Using PBEsol in VASP 6.6.1, we search for the strain along [010] under uniaxial stress that gives Co2CuRu (C2/m) a volume per atom of 11.51 Å³, within 0.01 Å³. The settings available for the runs were 0, +1.2, +2.4 and +3.6 %, and no others.

Starting with +1.2 %, we get 11.43 Å³. The value so far is too low. Since stretching a crystal usually gives it more volume, the next setting should lie on the side that corrects this, so we try +3.6 %, which gives 11.51 Å³. The result is within the tolerance, so the search is complete after two runs in total.